This section looks for a crystal among 11 crystals that contain gallium whose band gap is 2.69 eV, within 0.20 eV. Candidates are calculated one after another with SCAN in GPAW. For the crystal structures, a prior relaxation with PBEsol was used. Known values of mean atomic mass for all candidates are listed here.

| candidate | structure | mean atomic mass (u) |
|---|---|---|
| AlGaIn2O6 | R3 | 42.2 |
| Lu2MgGa | Heusler | 111.0 |
| GaBN2 | P3m1 | 27.1 |
| GaBSb2 | P3m1 | 81.0 |
| Ga2PN | R3m | 46.1 |
| GaPO4 | I-4 | 27.4 |
| Al5Ga2InSb2As6 | Pm | 67.6 |
| Ga3InP4 | I-42m | 56.0 |
| GaIn2P3 | I-4m2 | 65.4 |
| Ga2InSb3 | I-4m2 | 103.3 |
| Nb3Cr3Ga2 | R32 | 71.8 |

For crystals that contain gallium, earlier results suggest that the band gap is mostly smaller where the mean atomic mass is higher. Candidates are chosen with this in mind. The search begins with Ga2InSb3, which gives 0.00 eV. Too low. The search turns to Al5Ga2InSb2As6, whose mean atomic mass of 67.6 u is lower, and finds 0.90 eV. The result falls short of the target. Moving to a lower mean atomic mass, the next candidate is AlGaIn2O6 (42.2 u), which gives 2.59 eV. This crystal is the one that was looked for, found after three runs.